To find the pressure at which BN (wurtzite) has a lattice parameter c of 4.204 Å (within 0.002 Å), calculations were run with PET-MAD-S 1.6 using UPET. Calculations exist at 0, 2, 4 and 8 GPa. Settings in between were not run.

The first run, at 8 GPa, gives 4.181 Å.

We know that pressure usually shortens the lattice parameters. With the value so far too low, the next run is placed at 4 GPa. It gives 4.196 Å.

A straight line through the last two runs reaches the target at about 1.9 GPa. The nearest available setting is 2 GPa, which gives 4.203 Å.

This meets the target of 4.204 Å within the tolerance. The search took three runs in total.